Biaxial strain in the (010) plane as a control on the strain normal to the plane of Si5GeP8 (Pm)

We ask at which biaxial strain in the (010) plane the strain normal to the plane of Si5GeP8 (Pm) reaches -1.6 %, within 0.2 %, and answer with SevenNet-0 calculations in SevenNet. We restrict the search to -3, -1.5, +1.5 and +3 %, since these are the only settings at which a run is possible.

We begin at -3 %, which gives 1.9 %. The value so far is too high. Since a crystal that is stretched in a plane usually gets thinner across it, we move to -1.5 %, which gives 0.9 %.

The last step goes the right way but not far enough, so we move on to +1.5 %. It gives -0.8 %. A linear estimate from the last two runs points to about +2.9 %. We run at +3 %, the closest setting we have, and get -1.6 %. That value lies close enough to the target, -1.6 %, and we stop after four runs.